### Adjustment of biaxial strain in the (001) plane to a target volume per atom in ScInCu2O4 (P2/m)

We determine the biaxial strain in the (001) plane for which the volume per atom of ScInCu2O4 (P2/m) comes to 13.49 Å³, within 0.02 Å³, by a sequence of calculations with SevenNet-0 in SevenNet 0.13.0. At settings other than -1, -0.5, 0, +0.5 and +1 %, no runs could be done.

At 0 %, the first calculation yields 13.68 Å³.

It is known that stretching a crystal usually gives it more volume. With the current value too high, the search therefore moves to -0.5 %, where the result is 13.59 Å³.

Drawing a straight line through the two most recent results gives an estimate of about -1.06 %. At the nearest available setting, -1 %, the value is 13.49 Å³.

Since this value satisfies the tolerance, the search terminates after three runs.